Finding the pressure at which BiSbTe2Se (R3m) reaches a given minimum direct gap

We want to find the pressure that brings the minimum direct gap of BiSbTe2Se (R3m) to 0.15 eV, with a tolerance of 0.02 eV, using TASK calculations in GPAW 26.7.0. We start from structures that had already been relaxed with PBE+D3(BJ). Only the settings 0, 1.5, 3 and 6 GPa are open to calculation, so the search proceeds over this list alone.

At 0 GPa, the starting point, the result is 0.49 eV. The first run sat at the very edge of the available settings, and its value came out too high. That leaves only one direction in which to move, so the next run uses 3 GPa. The result is 0.37 eV. The last step went the right way but not far enough, so we continue further to 6 GPa. This gives 0.16 eV. This falls within the tolerance, and with it the search ends after three runs in all.

The table below lists all the runs described above, in the order in which they were made.

```
pressure (GPa)  minimum direct gap (eV)
0                                  0.49
3                                  0.37
6                                  0.16
```